Task: find the number of layers at which Sc2Br3F3 (R3) has a minimum direct gap of 2.539 eV ± 0.100 eV, using PBE+D3(BJ) in the unnamed code. Calculations are limited to the settings 1, 2, 3 and 5 layers.

A first calculation at 3 layers yields 1.764 eV.

The value falls short of the target. To find the direction, a second run is made at 2 layers. It gives 2.477 eV.

The result is close enough to 2.539 eV, and the search ends here.